The task is to find the biaxial strain in the (0001) plane that brings the mean nearest-neighbour distance of Zn2TeS (P3m1) to 2.464 Å, within 0.001 Å. Each run is a PET-OMat-S calculation in UPET. Runs are available only at 0, +1, +2 and +3 %.

At 0 %, the first run yields 2.447 Å. So far the value is too low. We know that stretching a crystal usually moves its atoms apart. The search therefore moves to +2 %. The result is 2.464 Å. The target was 2.464 Å. This result lies within the tolerance, so we stop after two runs.